### The minimum direct gap across crystals that contain antimony and the search for a target value

The task is to find, among 10 crystals that contain antimony, a crystal whose minimum direct gap is 0.9 eV, within 0.1 eV. Each candidate is calculated in turn with LDA as implemented in SIESTA 5.4.2. The geometries were taken from a preceding relaxation with rVV10. The table below lists the known mean atomic mass of every candidate.

| candidate | mean atomic mass (u) |
|---|---|
| GeBi2Sb2S7 (P3m1) | 80 |
| ScGe2SbS5 (P3m1) | 52 |
| GeSnSb4S8 (R-3m) | 67 |
| GeBiSbTe4 (R-3m) | 131 |
| GeBi2Sb2Te7 (P3m1) | 136 |
| InGe2SbS5 (P3m1) | 60 |
| GeSb2Te2S2 (R3m) | 91 |
| ScGe2SbTe5 (P3m1) | 106 |
| ScBiSb2Te6 (Cm) | 126 |
| GeSnSb4Te8 (R-3m) | 121 |

Earlier results for crystals that contain antimony show a tendency for the minimum direct gap to be smaller when the mean atomic mass is higher. This is used to guide the selection. Starting with GeSnSb4Te8, we obtain a minimum direct gap of 0.2 eV. The value falls short of the target, so we turn to a lower mean atomic mass and calculate ScGe2SbS5 (52 u), which yields 0.9 eV. No further crystals need to be examined, since this one meets the target within the tolerance.